Selecting from crystals that contain cadmium by bulk modulus

This search looks through 12 crystals that contain cadmium for a bulk modulus of 40 GPa, within 3 GPa. I ran MACE-MPA-0 calculations in MACE for one candidate after another. The formation energy of each candidate is known from earlier calculations and is listed below.

| candidate | formation energy (eV/atom) |
|---|---|
| Mg2ZnCdS2O2 (Pm) | -1.516 |
| CdHg4S5 (I-4m2) | -0.236 |
| ZnCd5Se4S2 (R3) | -0.655 |
| Cd4TeSe3 (P-43m) | -0.586 |
| MgZn4CdS6 (C2) | -0.880 |
| CaZn5CdCo5 (P3m1) | 0.037 |
| Zn2CdHgS4 (P-42m) | -0.586 |
| Cd2GeSn2O8 (C2/m) | -1.524 |
| Mg2ZnCdSeS3 (Amm2) | -1.011 |
| CdSi2GeO7 (C2) | -2.276 |
| Cd3HgTe2S2 (P3m1) | -0.434 |
| ZnCd2CuGe2O8 (Pm) | -1.369 |

For crystals that contain cadmium, earlier results show that a higher formation energy mostly goes with a lower bulk modulus, and I choose the next candidate on that basis. I began with MgZn4CdS6, whose bulk modulus I calculated as 65 GPa. Since the value exceeds the target, I took Cd3HgTe2S2, whose formation energy is higher at -0.434 eV/atom. The result was 39 GPa. With this result inside the tolerance, I have found the crystal, after two runs.